At which strain along [100] under uniaxial stress does the transverse strain of MnFeNiPt (Pmmm) reach 1.458 %, within 0.100 %? Calculations with PBE in VASP answer this. Calculations can be run only at the settings -3, -1.5, +1.5 and +3 %, so the answer has to be taken from among these values.

A first run is made at +3 %. It gives -1.270 %. It is known that a crystal that is stretched in one direction usually shrinks across it. As the value obtained so far is too low, the search moves to +1.5 %, and the result there is -0.664 %. A linear estimate from the last two results places the target near -3.8 %, so the next run is at -3 %, the closest setting. It gives 1.497 %. Since this falls within the tolerance, the search is complete after three runs.

The following table records each of these runs in sequence, from the first to the last.

| strain (%) | transverse strain (%) |
|---|---|
| 3 | -1.270 |
| 1.5 | -0.664 |
| -3 | 1.497 |